Which biaxial strain in the (001) plane gives Pb7Te6Se (C2/m) the wanted density

The question is at which biaxial strain in the (001) plane the density of Pb7Te6Se (C2/m) reaches 8.40 g/cm³, within 0.01 g/cm³. I answered it with PBEsol calculations in VASP 6.6.1. We can only run the calculations at -0.8, 0, +0.8 and +1.6 %.

Run one, at 0 %: 8.33 g/cm³. The value so far is too low. Since stretching a crystal usually lowers its density, the next run was -0.8 %, which gave 8.41 g/cm³. That is within the tolerance of the target, so the search ends here.